At which pressure does the volume per atom of Y2InCu3O6 (C2/m) come to 14.4 Å³, within 0.1 Å³? r2SCAN calculations in the unnamed plane-wave code were used to find out. The calculations could be set up at 0, 4, 8 and 12 GPa and at no other settings.

At 0 GPa, the initial run yielded 14.8 Å³. It was known that pressure lowers the volume per atom. As the current value was too high, the search moved to 4 GPa, which gave 14.4 Å³. This satisfied the target value, 14.4 Å³, within the tolerance. The search was stopped after two runs.